### Choosing the share of Zr replaced by Sn that gives ZrO2 (P4_2/nmc) a target lattice parameter c

Problem: at which share of Zr replaced by Sn does the lattice parameter c of ZrO2 (P4_2/nmc) reach 5.273 Å, within 0.010 Å? We answer this with r2SCAN calculations in the unnamed code. Calculations are available only at the following settings: 0, 25, 50, 75 and 100 %.

Starting at 100 %, the calculation yields 5.428 Å. Our first choice was an extreme setting, and it produced a value that is too high. Only one side of the range is left to search. Running 75 % gives 5.387 Å. A straight line through the last two runs reaches the target at about 5 %. The nearest available setting is 0 %, which gives 5.228 Å. Next, a straight line through the two latest points suggests about 21 %. The nearest available choice, 25 %, yields 5.271 Å. With this result inside the tolerance, the search ends after four runs.